## A crystal with a wanted minimum direct gap among crystals that contain cadmium

Suppose a minimum direct gap of 0.90 eV is required, within 0.10 eV. Which of 13 crystals that contain cadmium provides it? We calculate candidates one at a time, using VASP with HSE03. Before these calculations, all structures were relaxed with a different method, PBEsol.

The candidates, with their known mean atomic mass, are:

```
candidate   structure  mean atomic mass (u)
CdHgS2            R3m                 94.28
Mg2Cd3Te5        Imm2                102.38
CdSnPbSe3        P3m1                112.54
Zn2Ga2CdO6        R3m                 43.51
Zn2In2CdO6        R3m                 51.71
Mg4CdS5         I-4m2                 36.99
VCd2BO6            R3                 38.26
MgCdSe2         P-6m2                 73.66
Cd4Te3Se        P-4m2                113.93
Cd3As2       P4_2/nmc                 97.41
Zn3Cd2Te5         R3m                105.90
Cd2AsI            R3m                106.66
CdZnS2            R3m                 60.48
```

For crystals that contain cadmium, a higher mean atomic mass mostly goes with a smaller minimum direct gap, as earlier results show. We use this to choose. We begin with Cd2AsI and obtain 0.36 eV. As the value falls short of the target, the next candidate should have a lower mean atomic mass. This is Cd3As2, at 97.41 u, which gives 0.27 eV. Here the rule of thumb fails: Cd3As2 lies further from the target, so more than mean atomic mass matters. The search proceeds. As the value falls short of the target, the next candidate should have a lower mean atomic mass. This is MgCdSe2, at 73.66 u, which gives 1.40 eV. To bring the result down, the search picks a crystal with a higher mean atomic mass: CdHgS2 (94.28 u). It gives 0.96 eV. This is the crystal we were looking for, so the search ends.